To find which of 13 crystals of three elements has a volume per atom within 1.0 Å³ of 35.2 Å³, I calculated the candidates in turn with r2SCAN+rVV10, using VASP 6.6.1. The mean atomic mass is already known for every candidate, and I list it below.

```
candidate	structure	mean atomic mass (u)
CaSiH6	R-3	9
KZnF3	cubic perovskite	32
CaIrN2	R-3m	65
SbAsSe4	I4	85
Be2As3P	R-3m	46
Sr2SO	P4/mmm	56
Cs2RbCl3	R-3m	76
RhB2N3	P-4m2	28
BaTiO3	P4mm	47
GaPdH5	P4/mmm	26
Ga2SbP3	P-6m2	59
Be2TeSe4	I4/mmm	66
CaZnI4	P4/mmm	102
```

Among crystals of three elements, a higher mean atomic mass has mostly gone with a larger volume per atom in earlier results. I let that steer which candidate to try. I started with Be2As3P, whose volume per atom came out at 17.8 Å³. As the last result was too low, the search moved to a higher mean atomic mass and took SbAsSe4 (85 u), giving 25.4 Å³. Too low. Next I took CaZnI4, whose mean atomic mass is higher (102 u), and got 35.8 Å³. So this is the crystal I was looking for, and I stopped after three runs.